Here the search is over 10 crystals that contain silicon for a minimum direct gap of 6.93 eV, allowing 0.30 eV. The calculations are done one at a time with G0W0@HSE06 in VASP. Before these calculations, the structures had been relaxed with a different method, HSE06.

As a guide, the mean atomic mass of all candidates is listed here.

```
candidate   structure  mean atomic mass (u)
SnSiO4          F-43m                 35.13
SiC2N4          Pn-3m                 15.45
SiGeO4          F-43m                 27.45
SrGaSiH          P3m1                 46.61
Li8SiSnO8        Amm2                 18.35
SiPbO4          F-43m                 49.88
Cd2Si2AsP3         C2                 56.10
HfSiO4          F-43m                 45.10
SiGeO4            I-4                 27.45
La2MgSiO6         R-3                 42.62
```

In crystals that contain silicon, the mean atomic mass and minimum direct gap have tended to move in opposite directions in earlier results: a higher mean atomic mass mostly means a smaller minimum direct gap. That guides the search.

For the first calculation I took SiGeO4 (I-4). The result is 8.85 eV. That is too high, so the next candidate should have a higher mean atomic mass: SnSiO4, with 35.13 u. It gives 7.07 eV. With this result the crystal counts as a match for 6.93 eV, and no further candidates need to be checked.